The question is which of 14 crystals that contain magnesium has a mean nearest-neighbour distance of 3.016 Å, to within 0.030 Å. The mean nearest-neighbour distance is calculated for one candidate at a time with r2SCAN in VASP.

Known values of mean atomic mass for all candidates:

```
candidate                  mean atomic mass (u)
MgSn2S3 (Immm)                            59.65
MgCd2 (cubic Laves)                       83.04
CaMgBiF (P4/nmm)                          73.09
MgZn2Si2GeP6 (Cm)                         39.14
Li2MgSnSe3S (Pc)                          53.23
MgCdS2 (P4/mmm)                           50.21
MgAg2C2O6 (R-3)                           32.73
LiMgH2 (P4/mmm)                            8.32
Mg3Zn2Se2S3 (Cm)                          45.78
MgMnO3 (cubic perovskite)                 25.45
Mg3FeO4 (Pm-3m)                           24.09
MgCdCu2O4 (P4mm)                          40.98
MgCd2SnS4 (P3m1)                          62.01
MgZn6SnO8 (Cm)                            41.46
```

Among crystals that contain magnesium, a higher mean atomic mass has mostly gone with a larger mean nearest-neighbour distance in earlier results. The search uses this as a guide. The first candidate is Mg3Zn2Se2S3, and its mean nearest-neighbour distance comes out as 2.398 Å. Too low. Moving to a higher mean atomic mass, we try CaMgBiF (73.09 u), which gives 2.668 Å. The value falls short, so we pick MgCd2, with a higher mean atomic mass of 83.04 u. Result: 3.024 Å. MgCd2 gives 3.024 Å, close enough to 3.016 Å. Search closed after three runs.